We search among 10 crystals of space group Imm2 that contain sulfur for one whose effective hole mass equals 0.15 mₑ to within 0.01 mₑ. Each candidate is calculated in turn, using PBEsol in Quantum ESPRESSO. The table below lists, for each candidate, the minimum direct gap obtained in earlier calculations.

```
candidate   minimum direct gap (eV)
MgZn4Se4S                     1.458
BeCd2SeS2                     1.508
ZnCd4Se3S2                    0.682
Zn2BeSe2S                     2.008
ZnCd2Hg2S5                    0.365
Cd7Se6S                       0.476
MgCd4Se4S                     0.804
ZnCd2SeS2                     1.002
Zn7SeS6                       1.758
MgCd2SeS2                     1.450
```

Earlier results for crystals of space group Imm2 that contain sulfur show that those with a larger minimum direct gap mostly have a larger effective hole mass as well. This trend guides the choice of which candidate to try next.

1. Taking ZnCd2SeS2 first, we obtain 0.25 mₑ.
2. Because the last value is too high, the next candidate should have a smaller minimum direct gap. Cd7Se6S, at 0.476 eV, is chosen and yields 0.14 mₑ.

This crystal is therefore the one the search was looking for.